Candidate search for a specified mean nearest-neighbour distance among crystals that contain tin

Calculations with rVV10 in the unnamed plane-wave code were run on one candidate at a time to find which of 12 crystals that contain tin had a mean nearest-neighbour distance of 2.272 Å, within 0.030 Å. Each candidate is listed below with its mean atomic mass, which was known before the search.

```json
[
  {"candidate": "Si6GeSn2PbC6", "structure": "Pm", "mean atomic mass (u)": 47},
  {"candidate": "SiSnPbC", "structure": "P3m1", "mean atomic mass (u)": 92},
  {"candidate": "ZnSnTe2", "structure": "P-6m2", "mean atomic mass (u)": 110},
  {"candidate": "HfGe3Sn2O9", "structure": "P4mm", "mean atomic mass (u)": 52},
  {"candidate": "CdSn3O4", "structure": "P4mm", "mean atomic mass (u)": 67},
  {"candidate": "Ge3Sn5O8", "structure": "P4mm", "mean atomic mass (u)": 59},
  {"candidate": "SnO", "structure": "P4/nmm", "mean atomic mass (u)": 67},
  {"candidate": "Si3SnPbC3", "structure": "P3m1", "mean atomic mass (u)": 56},
  {"candidate": "ZnGeSn2O4", "structure": "P4/nmm", "mean atomic mass (u)": 55},
  {"candidate": "MgSnSe2", "structure": "P4/nmm", "mean atomic mass (u)": 75},
  {"candidate": "V2Sn2TeSeS6", "structure": "P3m1", "mean atomic mass (u)": 62},
  {"candidate": "Ge3Sn2Pb3Te2Se6", "structure": "Cm", "mean atomic mass (u)": 113}
]
```

In earlier results for crystals that contain tin, a larger mean nearest-neighbour distance was mostly found where the mean atomic mass was higher. This trend guided the search.

Starting with ZnGeSn2O4, the result was 2.135 Å.

Since the last result fell short of the target, CdSn3O4 was tried next, as its mean atomic mass of 67 u was higher. It gave 2.250 Å.

This crystal was within the tolerance of the target, and the search ended after two runs.